### Screening crystals that contain manganese for a given maximum atomic spin moment

Question: which of 9 crystals that contain manganese has a maximum atomic spin moment of 2.5 μB, within 0.1 μB? The maximum atomic spin moment is calculated with LDA (VWN) in FLEUR, one candidate at a time. Geometries were not relaxed here. They were taken from a relaxation with PBE. Earlier calculations give the density of states near the Fermi level of each candidate:

```
candidate,DOS within 0.2 eV of the Fermi level (states/eV per atom)
MnNi3 (Cu3Au type),1.263
MnCo2Pd (P4mm),0.823
MnTe (rock salt),0.763
MnFe2Co (Pmmm),1.985
Mn2FeCo (F-43m),1.313
NbVMn (Imma),1.191
Mn2ZnCd (P4/mmm),0.866
ZrMn2 (cubic Laves),1.251
MnNi2Pt (P2/m),0.981
```

For crystals that contain manganese, earlier results indicate that the maximum atomic spin moment is mostly smaller where the density of states near the Fermi level is higher. The search uses this to decide which candidate to try.

First candidate: MnNi3, with 3.0 μB. Above the target. A higher density of states near the Fermi level is needed, so Mn2FeCo comes next, with 1.313 states/eV per atom. Its result is 2.5 μB. This is the one that was looked for, with the target of 2.5 μB met.